Adjustment of the ionisation energy of InSe (single layer) by biaxial strain in its plane

This entry records the search for the biaxial strain in its plane at which the ionisation energy of InSe (single layer) reaches 6.426 eV, within 0.004 eV. Each run is an HSE06 calculation performed in VASP 6.6.1. The structural parameters on which these values rest were obtained in an earlier relaxation with PBE. Calculations are available only at the following settings: -0.5, 0, +0.5 and +1 %.

The search begins at 0 %, where the result is 6.455 eV. This is above the target. Since a single run does not show which direction to take, a second run is made at −0.5 %. It gives 6.485 eV. A linear estimate based on the last two results places the target near +0.48 %. The closest setting that can be used is +0.5 %, and it yields 6.427 eV. The deviation from the target is within the tolerance, and the search stops here.